In this example we search for a value of the thickness of a film with (0001) faces. At that value, the density of states near the Fermi level of NbSi2 (P6_222) should be 0.724 states/eV per atom, give or take 0.003 states/eV per atom. We use r2SCAN in VASP 6.6.1 for every run. Only the following settings can be chosen for a run: 6.6, 8.8, 11 and 13.1 Å.

The first run is at 13.1 Å. It gives 0.609 states/eV per atom.

A result that is too low at the outermost setting leaves only one direction open. The subsequent run therefore used 11 Å, for which the value was 0.714 states/eV per atom.

The direction was correct, but the step was too small. So we try 6.6 Å. The result is 0.821 states/eV per atom.

The target lies between the results at 6.6 Å and 11 Å. So we try 8.8 Å, which lies between them. It gives 0.722 states/eV per atom.

This value lies within the tolerance. The search ends after four runs.